Looking through crystals of space group Cm that contain sulfur for the linear thermal expansion coefficient at 300 K we are after

The search runs over 11 crystals of space group Cm that contain sulfur. The target linear thermal expansion coefficient at 300 K is 5.31 ×10⁻⁶/K, within 0.60 ×10⁻⁶/K. One candidate at a time gets a PBEsol calculation in VASP 6.6.1. Earlier calculations already give the formation energy for each candidate. The table shows them.

```
candidate  formation energy (eV/atom)
Cd4TeS3                       -0.5253
Cd4Se3S                       -0.5695
Cd4Te3S                       -0.4070
CdHgS2                        -0.3935
Zn3CdS4                       -0.7449
Y2Tl2Te3S                     -1.1398
Cd3HgS4                       -0.5069
Cd4SeS3                       -0.6005
Cd2SeS                        -0.5839
Y2Tl2TeS3                     -1.3768
CdHg3S4                       -0.2828
```

Earlier results for crystals of space group Cm that contain sulfur show a trend. Those with a higher formation energy mostly have a smaller linear thermal expansion coefficient at 300 K. We use this to guide the choice.

The first candidate is CdHg3S4. Its linear thermal expansion coefficient at 300 K comes out at 1.96 ×10⁻⁶/K.

We fell short. So we pick Cd4Te3S, which has a lower formation energy of -0.4070 eV/atom. The result is 3.63 ×10⁻⁶/K.

The last two results define a straight line. That line reaches the target near a formation energy of -0.5319 eV/atom. So we take Cd4TeS3, at -0.5253 eV/atom, and get 3.25 ×10⁻⁶/K.

The rule of thumb fails for Cd4TeS3. Its result is further from the target. The formation energy is only part of the picture. We fell short. So we pick Cd4SeS3, which has a lower formation energy of -0.6005 eV/atom. The result is 2.90 ×10⁻⁶/K.

With Cd4SeS3, we got further from the target. The rule of thumb did not hold here. The formation energy clearly is not the whole story. We fell short. So we pick Zn3CdS4, which has a lower formation energy of -0.7449 eV/atom. The result is 5.65 ×10⁻⁶/K.

That is close enough to the target. This crystal is the one, and it took five runs to find.